**The density of crystals that contain zirconium: locating a crystal with a wanted value**

The question is which of 10 crystals that contain zirconium has a density of 8.526 g/cm³, within 0.200 g/cm³. It is answered by calculating the density of the candidates one by one, with PBEsol in Quantum ESPRESSO 7.5. Before the search is started, the mean atomic mass is known for every candidate, as shown below.

| candidate | mean atomic mass (u) |
|---|---|
| ZrTiPb2O6 (Cm) | 65 |
| ZrTi2VS8 (P2/m) | 41 |
| Zr2HfTiO8 (P-42m) | 45 |
| ZrSiO4 (P4/nbm) | 31 |
| ZrNbCN (P4/mmm) | 53 |
| ZrMoCN (R3m) | 53 |
| Zr2FePd3 (R-3m) | 93 |
| ZrZnNi4 (F-43m) | 65 |
| ZrSnPb2O6 (I4mm) | 72 |
| Cs2ZrF6 (P-3m1) | 52 |

From earlier results it is known that, for crystals that contain zirconium, the density is mostly higher when the mean atomic mass is higher. This rule, which is limited to crystals that contain zirconium, is followed here.

The calculation is first made for ZrNbCN, giving 7.584 g/cm³. This result is too low, so a crystal with a higher mean atomic mass is chosen next: ZrZnNi4, whose mean atomic mass is 65 u. It gives 8.717 g/cm³. With this crystal the target is reached, so no further candidates need to be calculated.